The aim is to find, among 13 crystals that contain aluminium, a crystal whose formation energy is −0.70 eV/atom, to within 0.06 eV/atom. Candidates are calculated one after the other using MS2 in VASP 6.6.1. The mean nearest-neighbour distance of each candidate comes from earlier calculations and is collected in the following table.

```json
[
  {"candidate": "AlAgSeS (I2_12_12_1)", "mean nearest-neighbour distance (Å)": 2.37},
  {"candidate": "Al3InAsP3 (Pmm2)", "mean nearest-neighbour distance (Å)": 2.41},
  {"candidate": "YScAlN3 (C2/m)", "mean nearest-neighbour distance (Å)": 2.11},
  {"candidate": "ScAlN2 (Pmmn)", "mean nearest-neighbour distance (Å)": 2.07},
  {"candidate": "AlIn2As3 (I-4m2)", "mean nearest-neighbour distance (Å)": 2.55},
  {"candidate": "Al2AsP (R3m)", "mean nearest-neighbour distance (Å)": 2.39},
  {"candidate": "AlRe2 (I4/mmm)", "mean nearest-neighbour distance (Å)": 2.62},
  {"candidate": "Cr2AlC (P6_3/mmc)", "mean nearest-neighbour distance (Å)": 2.12},
  {"candidate": "CaAl2 (I4/mmm)", "mean nearest-neighbour distance (Å)": 2.93},
  {"candidate": "TaAl3Ni2 (P4/mmm)", "mean nearest-neighbour distance (Å)": 2.53},
  {"candidate": "Al3Ga2AsP4 (Imm2)", "mean nearest-neighbour distance (Å)": 2.37},
  {"candidate": "NbAl3Ni2 (P4/mmm)", "mean nearest-neighbour distance (Å)": 2.53},
  {"candidate": "MgAl (Fd-3m)", "mean nearest-neighbour distance (Å)": 3.00}
]
```

As a guide, earlier results show that crystals that contain aluminium with a larger mean nearest-neighbour distance mostly have a higher formation energy.

The search starts with NbAl3Ni2, which gives −0.56 eV/atom.

That is above the target. Next comes Al2AsP, with a smaller mean nearest-neighbour distance of 2.39 Å, and it gives −0.67 eV/atom.

The result falls within the tolerance, so this crystal is the answer and no more candidates need checking.